Selecting the thickness of a film with (100) faces for a given surface energy in HfSi4C5 (I-4)

For HfSi4C5 (I-4), the thickness of a film with (100) faces is to be found at which the surface energy equals 3.610 J/m² within 0.020 J/m². To this end, a series of calculations is performed in the unnamed plane-wave code with PBEsol. Runs were possible at 3.5, 7.1, 10.6 and 14.1 Å only, and the discussion below is confined to these settings.

Beginning at 10.6 Å, the first run returns 3.669 J/m². As the value exceeds the target and the direction of change is not yet known, a second run is carried out at 14.1 Å. It gives 3.687 J/m². Because the direction of the last step was wrong, the following run is placed at 7.1 Å, on the other side, and yields 3.608 J/m². With this result, the target of 3.610 J/m² is met within the tolerance, and the search concludes after three runs.